## Screening crystals of three elements for a target transverse speed of sound

Problem: which of 12 crystals of three elements has a transverse speed of sound of 2.528 km/s, within 0.060 km/s? The transverse speed of sound is calculated for one candidate at a time with LDA in SIESTA 5.4.2.

From earlier calculations we already have the volume per atom for every candidate:

```
candidate         structure  volume per atom (Å³)
Pb4Te3Se              Pm-3m                 31.74
IrRuO4               I4_1md                 10.16
RbLiSe               P4/nmm                 24.53
AlIn2N3               I-4m2                 13.40
TiNbMo2                C2/m                 15.62
AlGaSe3                 R32                 20.57
CdSnO3                  R32                 12.64
CaSn3Te4              Pm-3m                 30.90
LiCu3O2                R-3m                 11.85
BaWO3      cubic perovskite                 12.79
InAlSb2                P3m1                 31.26
MgBe3O4                  Pm                  7.87
```

To guide the choice, we use a trend from earlier results for crystals of three elements: those with a larger volume per atom mostly have a lower transverse speed of sound.

We begin with CaSn3Te4 and obtain 2.147 km/s. As the value falls short of the target, the next candidate should have a smaller volume per atom. This is RbLiSe, at 24.53 Å³, which gives 1.916 km/s. For RbLiSe, the outcome runs against the tendency, so volume per atom does not account for everything. The search goes on. To bring the value up, the next candidate has a smaller volume per atom: TiNbMo2 (15.62 Å³). It returns 2.689 km/s. Too high, then. Next is AlGaSe3, whose volume per atom of 20.57 Å³ is larger, and it yields 2.512 km/s. Here we have found the crystal in question, and no further run is needed.